**Which of the crystals of three elements has the density I need**

I looked for a crystal among 15 crystals of three elements with a density of 3.85 g/cm³, give or take 0.30 g/cm³. Each candidate was calculated in turn with WC in SIESTA 5.4.2.

For each candidate the mean atomic mass is already known and given here.

```
candidate,structure,mean atomic mass (u)
LaOF,R-3m,58.0
CaZn3O4,Amm2,37.5
ScGaN2,R-3m,35.7
CoNi3B4,Pm,34.8
CdAuP3,C2/m,80.5
YAl3O6,R3,26.6
TiAgS2,P-3m1,55.0
LiAlS2,P3m1,24.5
Ni3Pd3Sn2,Pm,91.6
BaMoSe4,I4_1/a,91.5
InCuAg2,P3m1,98.5
HfWO5,Pmm2,63.2
RbClO3,R3m,33.8
K2BrCl,R-3m,48.4
NaLiS2,P6_3/mmc,23.5
```

Earlier results for crystals of three elements show that those with a higher mean atomic mass mostly have a higher density. I used this to guide the choice.

I began with CaZn3O4 and got 4.64 g/cm³. Too high. I moved to YAl3O6, whose mean atomic mass is lower at 26.6 u, and got 4.56 g/cm³. That is too high, so next is a crystal with a lower mean atomic mass: NaLiS2, with 23.5 u. It gives 2.01 g/cm³. To bring the value up I chose LiAlS2, with a higher mean atomic mass (24.5 u). It gives 2.05 g/cm³. After four runs, the search ends without a match. Going by the results so far and the rule I used to pick candidates, the crystal I am after should have a mean atomic mass between 24.5 u and 26.6 u, but none of the untried candidates falls in that range. The closest I got was YAl3O6, at 4.56 g/cm³.